This section describes a search among 13 crystals of space group P3m1 for one whose minimum direct gap equals 0.493 eV, within 0.100 eV. Each candidate is calculated individually with LDA in VASP. Prior to these calculations, all structures were relaxed with PBEsol. For all candidates, the mean atomic mass is available in advance. The values are as follows.

```
candidate  mean atomic mass (u)
ScAlN2                     25.0
InAlSb2                    96.3
CuAgBrCl                   71.7
ScAl2InN4                  33.7
Zn2SeS                     60.4
Si3Ge5                     55.9
CsTiTlF6                   55.5
GaAlN2                     31.2
NaLi5P2                    15.0
Ca2SbCl                    59.3
InAlN2                     42.5
Cu5AuI6                   106.3
AlIn2AsP2                  65.6
```

Earlier results for crystals of space group P3m1 show that those with a higher mean atomic mass mostly have a smaller minimum direct gap. This relation is used to guide the choice of candidates.

The first candidate is NaLi5P2, whose minimum direct gap comes out as 1.628 eV. The target has been exceeded, which calls for a higher mean atomic mass. The next candidate is InAlN2, with 42.5 u, and the result is 1.008 eV. A straight line through the last two results places the target at a mean atomic mass of about 65.3 u. Of the remaining candidates, AlIn2AsP2 comes closest, at 65.6 u, and gives 0.561 eV. With this result the search is complete after three runs. The crystal matches 0.493 eV within the tolerance.